This entry determines the biaxial strain in the (0001) plane at which MgS (P6_3mc) attains a volume per atom of 23.32 Å³, within a tolerance of 0.06 Å³. The calculations use PBE+D3 and were run in SIESTA 5.4.2. It should be understood that results can be obtained solely at -2.4, -1.2, 0, +1.2 and +2.4 %.

The first run, at 0 %, gives 23.00 Å³.
The next run uses +2.4 % and gives 23.57 Å³. This setting was chosen because the value so far was too low, and stretching a crystal usually gives it more volume.
Drawing a straight line through the two most recent results, one expects the target at roughly +1.3 %. At +1.2 %, the nearest setting to this, the value is 23.29 Å³.
It agrees with the target of 23.32 Å³ within the tolerance, which concludes the search.